The task is to find, among 8 crystals of space group P3m1, one with a mean nearest-neighbour distance of 1.90 Å ± 0.02 Å. The candidates are calculated one after another with PET-MAD-S 1.6+D3(BJ) in UPET.

For all candidates the mean atomic mass is known in advance:

\begin{tabular}{lr}
\hline
candidate & mean atomic mass (u) \\
\hline
ZnHgS2 & 82.5 \\
Ga3InS4 & 56.5 \\
Ga3InAs4 & 78.0 \\
GeSnSe2S2 & 68.9 \\
Al2GaN3 & 27.6 \\
CuAgBrCl & 71.7 \\
Al2CS & 24.5 \\
Ga7InN8 & 44.7 \\
\hline
\end{tabular}

For crystals of space group P3m1, earlier results indicate that a higher mean atomic mass mostly goes with a larger mean nearest-neighbour distance. The search uses this relation.

The search begins with CuAgBrCl, and the result is 2.40 Å. The last value is too high. Choosing a lower mean atomic mass leads to Al2GaN3, with a mean atomic mass of 27.6 u, which gives 1.90 Å. In total two runs were needed, and the crystal found is Al2GaN3, with 1.90 Å.